The question is which of 16 crystals with the half-Heusler structure has an electron–phonon coupling constant of 0.10, within 0.02. We calculate the electron–phonon coupling constant with PBEsol in the unnamed plane-wave code, one candidate at a time. The table below lists the Drude plasma energy of each candidate, taken from earlier calculations.

```
candidate  Drude plasma energy (eV)
MgAuSn                          6.6
AlCuRh                          5.4
AlCuAg                          9.2
InCuAg                          8.8
MgNiSb                          5.9
CoPtSi                          6.0
CuAgSn                          8.3
InNiSn                          6.8
MgAgSn                          6.7
CuAgPt                          2.8
InAgAu                          8.1
MgCuSn                          7.0
MgZnSn                          4.9
ZnNiSb                          6.7
PdRuGe                          6.0
InNiSb                          5.3
```

For crystals with the half-Heusler structure, previous results suggest that the Drude plasma energy and the electron–phonon coupling constant tend to rise together: a higher Drude plasma energy mostly means a larger electron–phonon coupling constant. The search makes use of this.

1. The first candidate is MgZnSn, and its electron–phonon coupling constant comes out as 0.28.
2. The result is above the target, which points to a crystal with a lower Drude plasma energy. Next is CuAgPt (2.8 eV), giving 0.10.

With this value inside the tolerance, the search is complete and this crystal is the answer.